Search over biaxial strain in the (100) plane for a chosen volume per atom of TaNbAsP (Imm2)

At which biaxial strain in the (100) plane does the volume per atom of TaNbAsP (Imm2) come to 16.34 Å³, within 0.01 Å³? This was answered with PBEsol calculations in CP2K. Runs were possible only at -0.5, 0, +0.5 and +1 %.

At +0.5 %, the first run gave 16.54 Å³. The value so far was too high. Since stretching a crystal usually gives it more volume, the next run used 0 %, which gave 16.44 Å³. A straight line through the last two runs reached the target at about -0.50 %. The nearest available setting, -0.5 %, gave 16.35 Å³. This was close enough to 16.34 Å³ to end the search. In total it took three runs.